Determination of the thickness of a hydrogen-capped film with (111) faces at which Sn (diamond) attains a prescribed minimum direct gap

Calculations with r2SCAN+rVV10, performed with VASP 6.6.1, are used to establish at which thickness of a hydrogen-capped film with (111) faces the minimum direct gap of Sn (diamond) comes to 0.48 eV within 0.03 eV. The structures used here had previously been relaxed with r2SCAN. The settings open to calculation are restricted to 3.8, 7.6, 11.3 and 15.1 Å.

The search is begun at 15.1 Å, where 0.18 eV is obtained. The first run was made at the outermost setting available, and the value it gave lies below the target. Only settings on one side therefore remain, and the next run is made at 11.3 Å, which gives 0.29 eV.

The last step went in the right direction but not far enough, so the next run is made at 3.8 Å. It gives 0.86 eV. The results at 3.8 Å and 11.3 Å bracket the target. A run is therefore made at 7.6 Å, between them, and yields 0.49 eV. This is within the tolerance, and the search ends.